Which of 13 crystals that contain selenium has a mean nearest-neighbour distance of 2.4877 Å, within 0.0100 Å? The mean nearest-neighbour distance was calculated for one candidate at a time with r2SCAN in GPAW. For every candidate, the mean atomic mass is known beforehand and given below.

| candidate | structure | mean atomic mass (u) |
|---|---|---|
| Li4Se3S | P3m1 | 37.1 |
| ZrSnSe4 | I-4 | 87.6 |
| MgCdSeS | P3m1 | 61.9 |
| Zn4TeSe3 | P-43m | 78.3 |
| Hg2TeSe | R3m | 151.9 |
| Hg6Te3Se2S | P3m1 | 148.0 |
| SnPb2Se3 | I4/mmm | 128.3 |
| TaCu3Se2S2 | Cmm2 | 74.2 |
| Zn4SeS3 | P-43m | 54.6 |
| Na12Zn2SeS7 | P3m1 | 32.3 |
| MgCdTeSe | Pmm2 | 85.8 |
| Mg2Zn2SeS3 | P3m1 | 44.3 |
| Au2GeSe3 | Imm2 | 117.2 |

The selection is guided by earlier results for crystals that contain selenium: in these, a higher mean atomic mass mostly goes with a larger mean nearest-neighbour distance. The search begins with ZrSnSe4, which gives 2.5442 Å. To lower the result, a candidate with a lower mean atomic mass is needed. TaCu3Se2S2, at 74.2 u, gives 2.3533 Å. Linear estimate from the last two points: target at a mean atomic mass of about 83.6 u. Closest remaining candidate: MgCdTeSe, at 85.8 u. Result: 2.6666 Å. Linear estimate from the last two results: a mean atomic mass of about 79.2 u. The closest remaining candidate is Zn4TeSe3, at 78.3 u. It gives 2.4840 Å. This crystal meets the target within the tolerance and is the one sought.